At which pressure does the volume per atom of ZnCd3S4 (P-43m) reach 23.4 Å³, within 0.1 Å³? Calculations with r2SCAN in GPAW answer this. Calculations can be done at 0, 1.5, 3, 4.5 and 6 GPa and at no other setting.

The search begins at 6 GPa, with a result of 21.9 Å³. It is known that pressure lowers the volume per atom. With the current value too low, the search continues at 4.5 GPa, which yields 22.3 Å³. A linear estimate from the last two runs puts the target at about 0.4 GPa. The nearest available setting, 0 GPa, gives 23.7 Å³. A straight line through the last two runs reaches the target at about 1.0 GPa. The nearest setting available is 1.5 GPa, which gives 23.2 Å³. Since 0 GPa and 1.5 GPa are neighbours and their results bracket 23.4 Å³ without either falling within the tolerance, the search stops here. Of the two, 1.5 GPa is closer, at 23.2 Å³, and a straight line between them meets the target at about 0.9 GPa.